A search through crystals of space group P3m1 for a specific effective hole mass

Out of 14 crystals of space group P3m1, the goal is one with an effective hole mass of 1.748 mₑ, within 0.050 mₑ. Candidates are calculated one after another with LDA in GPAW. The crystal structures were relaxed beforehand with r2SCAN, not with the method used for these values. Here are the band gaps of the candidates, taken from calculations done before:

```json
[
  {"candidate": "ZrSi5C6", "band gap (eV)": 0.881},
  {"candidate": "Be3Cd3SeS5", "band gap (eV)": 1.437},
  {"candidate": "YAlP2", "band gap (eV)": 1.226},
  {"candidate": "Si4SnC5", "band gap (eV)": 0.737},
  {"candidate": "HfSi5C6", "band gap (eV)": 1.017},
  {"candidate": "HfSi3O8", "band gap (eV)": 4.433},
  {"candidate": "Mg5Hg3SeS7", "band gap (eV)": 0.562},
  {"candidate": "AlIn3AsP3", "band gap (eV)": 0.408},
  {"candidate": "ZnPb3Se2S2", "band gap (eV)": 0.925},
  {"candidate": "YAlN2", "band gap (eV)": 1.765},
  {"candidate": "Mg2Cd4Se3S3", "band gap (eV)": 0.802},
  {"candidate": "AlBP2", "band gap (eV)": 0.462},
  {"candidate": "MgZnSeS", "band gap (eV)": 1.599},
  {"candidate": "YAlAs2", "band gap (eV)": 0.744}
]
```

Among crystals of space group P3m1, a larger band gap has mostly gone together with a larger effective hole mass in earlier results, and we can use that to pick candidates. For Si4SnC5, the first one tried, the effective hole mass is 0.612 mₑ. Too low. A larger band gap should help, so YAlN2 is next, with a band gap of 1.765 eV, and it gives 1.717 mₑ. So this crystal is the one, found after two runs.